Which biaxial strain in the (111) plane brings the Fermi velocity of Ta (bcc) to 6.087 ×10⁵ m/s, within 0.006 ×10⁵ m/s, can be answered with r2SCAN calculations in GPAW, and that is what was done here. We can run the calculation at -0.5, 0, +0.5 and +1 % and at no other setting.

At 0 %, the first result is 6.075 ×10⁵ m/s.

That is lower than wanted. To find out in which direction to move, a second run was done at -0.5 %, with the result 6.103 ×10⁵ m/s.

The search ends without a match. Between -0.5 % and 0 %, two adjacent settings, the result passes through 6.087 ×10⁵ m/s, but neither falls within the tolerance. The nearer of the two is 0 %, giving 6.075 ×10⁵ m/s, and a linear estimate places the target near -0.21 %.